Search over strain along [110] under uniaxial stress for a target mean nearest-neighbour distance in LiPb (CsCl type)

Sought here is the strain along [110] under uniaxial stress at which LiPb (CsCl type) attains a mean nearest-neighbour distance of 3.0155 Å, within 0.0030 Å, as calculated with PBEsol in GPAW. For this search, the permitted settings are -3.6, -2.4, -1.2 and 0 % and no others.

Starting at -3.6 %, the calculation yields 2.9741 Å. Because stretching a crystal usually moves its atoms apart, a value that is too low calls for a move toward -2.4 %. The run there gives 2.9953 Å. According to a straight line through the last two runs, about -1.3 % should meet the target. The run at -1.2 %, the closest setting, gives 3.0172 Å. Since the result falls within the tolerance of the target, the search ends.